In this exercise we look for the biaxial strain in the (0001) plane at which CoNi2Si6 (P-3m1) has a mean nearest-neighbour distance of 2.324 Å, within 0.001 Å. The calculations are done with PBE in VASP 6.6.1. Runs are available only at -0.5, 0, +0.5 and +1 %, and no intermediate settings may be used.

Our first run is made at -0.5 %, and it gives 2.309 Å. So far the value is too low. Since stretching a crystal usually moves its atoms apart, the next setting should lie on the side that corrects this, and we therefore try +0.5 %, which gives 2.320 Å. Drawing a straight line through the last two results, we expect the target near +0.86 %. We therefore run at +1 %, the closest setting available, and obtain 2.323 Å. Since this is close enough to the target of 2.324 Å, no further runs are needed.